For WMo2Si6 (C222), which biaxial strain in the (010) plane brings the density to 7.298 g/cm³, within 0.020 g/cm³? We calculate it with PBE, using GPAW. The settings we can actually compute are -1.5, -0.75, 0, +0.75 and +1.5 %, and no others.

Starting from −0.75 %, we obtain 7.468 g/cm³. We are too high at the moment. We know that stretching a crystal usually lowers its density. That points to 0 %, which gives 7.384 g/cm³.

Drawing a line through the last two points puts the target near +0.77 %. We take +0.75 %, the closest option, and get 7.301 g/cm³. That is within the tolerance, so the search stops here.